I looked for the strain along [001] under uniaxial stress at which InAs (zinc blende) has a volume per atom of 28.430 Å³, allowing 0.020 Å³ either way, using PET-OMAD-S in UPET 0.3.1. Only the settings -2, -1, 0, +1 and +2 % can be run, and no values in between.

I began at 0 %, which gave 28.271 Å³. With the result too low, I relied on the fact that stretching a crystal usually gives it more volume. That points towards +1 %, which gave 28.354 Å³. Drawing a straight line through the last two results, one arrives at about +1.9 %. The closest setting available is +2 %, and it gave 28.439 Å³. As this is within the tolerance, no further runs were needed. The search took three runs in total.

Below is a table of all the runs mentioned, kept in their original order.

| strain (%) | volume per atom (Å³) |
|---|---|
| 0 | 28.271 |
| 1 | 28.354 |
| 2 | 28.439 |